Finding the share of Sb replaced by P at which In4Sb3As (Amm2) attains a chosen mean nearest-neighbour distance

Using PBE in VASP 6.6.1, I searched for the share of Sb replaced by P at which the calculated mean nearest-neighbour distance of In4Sb3As (Amm2) equals 2.64 Å to within 0.01 Å. Calculations can be carried out only at the following settings: 0, 33.3, 66.7 and 100 %.

I began at 100 % and obtained 2.59 Å. My first run, at an end of the range of settings, fell short of the target. With every remaining setting on one side of it, I continued with 66.7 % and obtained 2.64 Å. This lies within the tolerance around the target of 2.64 Å, so I ended the search after two runs.